A crystal with a minimum direct gap of 2.56 eV, within 0.10 eV, was searched for among 10 crystals of space group Pnma. To this end, the minimum direct gap was computed with GPAW 26.7.0, using GLLB-SC, for one candidate at a time. The crystal structures had been relaxed beforehand with r2SCAN. The mean atomic mass of each candidate, which is already known, is listed in the following table.

\begin{tabular}{lr}
\hline
candidate & mean atomic mass (u) \\
\hline
KTaO3 & 54 \\
TaTlS3 & 96 \\
As2Se3 & 77 \\
LiTaO3 & 47 \\
FeSb2S4 & 61 \\
Bi2Se3 & 131 \\
CsI3 & 128 \\
Ba2CdS3 & 81 \\
NaTaO3 & 50 \\
CdSnO3 & 56 \\
\hline
\end{tabular}

Candidates were selected with the help of earlier results for crystals of space group Pnma, which show that a higher mean atomic mass mostly coincides with a smaller minimum direct gap. For As2Se3, the first candidate, the minimum direct gap was calculated as 1.32 eV. As the value was too low, KTaO3 was taken next because of its lower mean atomic mass of 54 u. A value of 4.30 eV was obtained. According to a linear estimate, the target corresponded to a mean atomic mass of about 67 u. The next candidate was FeSb2S4 (61 u), which gave 1.34 eV. A straight line through the last two results put the target at a mean atomic mass of about 58 u. Of the candidates left, CdSnO3 came nearest, at 56 u, and gave 2.63 eV. This crystal is therefore the one that was sought, and the search was ended.